# Finding the pressure that sets the lattice parameter b of W3MoS8 (Imm2)

The lattice parameter b of W3MoS8 (Imm2) should come to 23.9768 Å, give or take 0.0900 Å. We vary the pressure and compute the lattice parameter b with r2SCAN+rVV10 in VASP. Calculations exist for 0, 2, 4 and 8 GPa and for no other settings.

Starting at 0 GPa yields 24.9263 Å. The value so far is too high. Since pressure usually shortens the lattice parameters, the next setting is 2 GPa. It gives 24.2413 Å. That is closer, but not there yet. Going further, to 4 GPa, gives 23.8071 Å. Neighbouring settings 2 GPa and 4 GPa bracket the target of 23.9768 Å. Neither result is close enough. The nearer one is 4 GPa, with 23.8071 Å. A straight line between them meets the target at about 3.2 GPa.